Among 10 films with (010) faces, an ionisation energy of 7.17 eV (tolerance 0.09 eV) is sought. Each candidate is calculated in turn with PBEsol using VASP. Candidates and their band gap, from prior calculations:

<table>
<tr><th>candidate</th><th>crystal structure</th><th>film</th><th>band gap (eV)</th></tr>
<tr><td>PbSnS2(010)</td><td>Amm2</td><td>6.1 Å</td><td>0.7</td></tr>
<tr><td>AlIn5As6(010)</td><td>Cm</td><td>19.2 Å</td><td>0.5</td></tr>
<tr><td>ZnCd3HgTe5(010)</td><td>Cm</td><td>9.1 Å</td><td>1.3</td></tr>
<tr><td>Ge3Sn(010)</td><td>P2_1/m</td><td>4.1 Å, H-capped</td><td>2.4</td></tr>
<tr><td>Sc2Al4Ga3N9(010)</td><td>–</td><td>14 Å, Sc at the surface</td><td>1.5</td></tr>
<tr><td>Al2AsP(010)</td><td>Pmc2_1</td><td>13.6 Å</td><td>1.3</td></tr>
<tr><td>TaNbO5(010)</td><td>P2_1/m</td><td>7.7 Å</td><td>2.4</td></tr>
<tr><td>Ge2TeS(010)</td><td>Cm</td><td>11.9 Å</td><td>0.7</td></tr>
<tr><td>HfGeO4(010)</td><td>Cmmm</td><td>9.9 Å</td><td>0.9</td></tr>
<tr><td>Na2CdCl4(010)</td><td>Pbam</td><td>17.7 Å</td><td>3.8</td></tr>
</table>

Earlier results for films with (010) faces show that those with a larger band gap mostly have a higher ionisation energy. This guides the choice.

Run 1 is PbSnS2(010). Its ionisation energy is 4.76 eV. The result falls short of the target. Next is a crystal with a larger band gap, Ge3Sn(010) (2.4 eV), which gives 5.34 eV. This is too low, so the next candidate has a larger band gap: Na2CdCl4(010), with 3.8 eV. It gives 7.14 eV. This is the crystal sought, and the search ends.